The aim of this part of the work was to locate the pressure for which the lattice parameter a of Ba2TaSbO6 (Fm-3m) equals 8.32 Å within a tolerance of 0.01 Å. The calculations were carried out with LDA in GPAW. Since runs are possible only at 0, 2.5, 5 and 10 GPa, the answer is restricted to these values.

The first calculation, at 0 GPa, gives 8.40 Å. It is known that pressure usually shortens the lattice parameters. As the current result was too high, this pointed to 5 GPa as the next setting, and the run there gave 8.32 Å. This value lies within the tolerance, so the search was complete after two runs.